Here we search 15 films that contain magnesium for a band gap of 0.408 eV, allowing 0.100 eV either way. Every calculation is a PBEsol run in GPAW, made for one candidate before moving on.

The table below gives the mean nearest-neighbour distance of each candidate, taken from earlier calculations.

\begin{tabular}{lrrr}
\hline
candidate & crystal structure & film & mean nearest-neighbour distance (Å) \\
\hline
Mg3Si2Pb(111) & – & 15 Å, Pb at the surface & 2.76 \\
Mg2Sn(111) & antifluorite & 3.9 Å & 2.86 \\
MgSe(001) & rock salt & 8.2 Å & 2.67 \\
MgZnPb2(100) & – & 11 Å, Zn at the surface & 3.06 \\
MgGeN2(11-20) & P3m1 & 11.2 Å & 1.87 \\
MgGeSe3(11-20) & R3c & 9.9 Å & 2.44 \\
Mg3Zn2O5(001) & Immm & 15.0 Å & 2.07 \\
BaMg2Pb2(100) & P4/nmm & 7.4 Å & 3.05 \\
MgAl2Cu(001) & Cmcm & 3.5 Å & 2.52 \\
MgPb(100) & C2/m & 21.9 Å & 3.13 \\
BaMgC2O6(11-20) & R-3m & 10.1 Å & 1.50 \\
MgBi(11-20) & WC type & 7.3 Å & 3.05 \\
MgGeP2(110) & I-42d & 8.2 Å & 2.34 \\
MgSc(110) & CsCl type & 5.0 Å & 3.01 \\
MgZnHgS3(11-20) & P3m1 & 4.0 Å & 2.29 \\
\hline
\end{tabular}

For films that contain magnesium, earlier results indicate that the band gap is mostly smaller where the mean nearest-neighbour distance is larger. We let this steer the search. For the first candidate, MgPb(100), we obtain a band gap of 0.000 eV. Since the value is too low, we choose BaMg2Pb2(100), with a smaller mean nearest-neighbour distance of 3.05 Å, and obtain 0.000 eV. The result is below the target. The next candidate should have a smaller mean nearest-neighbour distance, and Mg2Sn(111), at 2.86 Å, gives 0.387 eV. This crystal is therefore the one we wanted, found after three runs.